Target: a density of 8.6 g/cm³ within 0.3 g/cm³. Candidates: 11 crystals of space group P6/mmm. Calculations: PET-OMat-S, UPET, one at a time.

Candidates and their known mean atomic mass:

```
candidate   mean atomic mass (u)
GdNi2Si3                      60
GdCo3Ni2                      75
LaYCo6Sn4                     88
EuYAl6Ru4                     67
CaGa2                         60
YIn3Si2                       82
LaCu3Pt2                     120
HfPt6Si6                     117
BaHfIr6Si4                   132
MgCo6Sn6                      84
CoSn                          89
```

Among crystals of space group P6/mmm, a higher mean atomic mass has mostly gone with a higher density in earlier results. The choice of candidate follows this trend. For CaGa2, the first candidate, the density is 4.5 g/cm³. Too low. Next candidate, higher in mean atomic mass: CoSn (89 u), with 8.6 g/cm³. The target is 8.6 g/cm³, and this crystal meets it. Total: two runs.